### SiO2 (C2): the strain along [100] under uniaxial stress that gives a chosen volume per atom

Search over strain along [100] under uniaxial stress for SiO2 (C2). Target volume per atom: 17.40 Å³ within 0.02 Å³. Each run is a MACE-MPA-0+D3(BJ) calculation in MACE. The available settings are -1, 0, +1 and +2 %. No others can be run.

At 0 %, the first calculation gives 17.21 Å³. The result is too low. From physics, stretching a crystal usually gives it more volume. That points to +1 % as the next setting. +1 % gives 17.31 Å³. A straight line through the last two runs reaches the target at about +1.9 %. The nearest available setting is +2 %. It gives 17.41 Å³. The value is within the tolerance. The target was 17.40 Å³. Runs made: three runs.